Which of the crystals that contain nitrogen has the wanted band gap?

We have 13 crystals that contain nitrogen and want one with a band gap of 1.24 eV, within 0.08 eV. The band gap is calculated for one candidate at a time, with LAK using VASP. The crystal structures were relaxed beforehand with PBE, a different method from the one used for these values.

Each candidate's mean atomic mass is known in advance. The values are as follows.

| candidate | structure | mean atomic mass (u) |
|---|---|---|
| Ir2N | P6_3/mmc | 132.8 |
| Sc3GaN4 | Imma | 32.6 |
| GaInN2 | R3m | 53.1 |
| Y2Sc4AlInN8 | P-1 | 38.2 |
| HfTiVN3 | C2/m | 53.2 |
| TaNb2N3 | Amm2 | 68.1 |
| Sc3Al2N5 | I4/mmm | 25.9 |
| ScAl2GaN4 | Pm | 28.1 |
| YAlBN3 | P3m1 | 28.1 |
| ZrHfRuN3 | P-3m1 | 68.8 |
| Re2N | P6_3/mmc | 128.8 |
| AlInAsN | Pmm2 | 57.7 |
| La4N2O3 | P-6m2 | 70.2 |

The choice is guided by earlier results for crystals that contain nitrogen. In these, a higher mean atomic mass mostly comes with a smaller band gap.

For the first candidate, YAlBN3, the band gap is 1.94 eV. This is above the target. A higher mean atomic mass should help. GaInN2 has a mean atomic mass of 53.1 u, and its result is 0.72 eV. A linear estimate from the two most recent results suggests a mean atomic mass of roughly 42.4 u. The closest candidate left is Y2Sc4AlInN8, at 38.2 u, which yields 1.27 eV. With this result the search ends: this crystal is the one that was looked for.